We require a crystal, from 15 crystals of four elements, whose formation energy is −2.054 eV/atom (tolerance 0.100 eV/atom). Each candidate is calculated in turn with VASP at the PBEsol level.

The mean atomic mass of each candidate is already known and is listed below.

| candidate | mean atomic mass (u) |
|---|---|
| Mg2Pb2As3P (R3m) | 90 |
| Al2GaPN2 (Cm) | 30 |
| NaAsNF (R3m) | 33 |
| Ga4SbPN2 (I-42m) | 57 |
| Zr2HfGeO8 (Pmm2) | 47 |
| Al2GaBAs4 (Cm) | 54 |
| Cs3RbPd2C4 (Cm) | 75 |
| Ba2CrNiO6 (P4/mmm) | 48 |
| Ca2CrCl2O2 (I4/mmm) | 34 |
| Ag6SbAsO8 (P23) | 61 |
| Nb2SnPbO6 (P4/mmm) | 61 |
| Cd2HgSeS2 (I-4m2) | 95 |
| HfSiSn2O8 (I-4) | 48 |
| MgZnCd2F8 (Immm) | 39 |
| MgScSe2I (P2/m) | 71 |

Among crystals of four elements, a higher mean atomic mass has generally gone with a higher formation energy in earlier results, and the search is steered accordingly.

1. First candidate: Cs3RbPd2C4, giving a formation energy of 0.055 eV/atom.
2. Being too high, this points towards a lower mean atomic mass. The candidate Ca2CrCl2O2, with a mean atomic mass of 34 u, gives −2.294 eV/atom.
3. From the last two results, a linear estimate puts the target at a mean atomic mass of roughly 38 u. Among those left, MgZnCd2F8 is nearest with 39 u. It yielded −2.516 eV/atom.
4. MgZnCd2F8 departs from the rule of thumb, its result lying further from the target, so the mean atomic mass alone is an imperfect guide. Next comes Ba2CrNiO6, chosen for its higher mean atomic mass of 48 u because the last result was too low, and it yields −2.008 eV/atom.

This crystal fits the target, and the search stops here.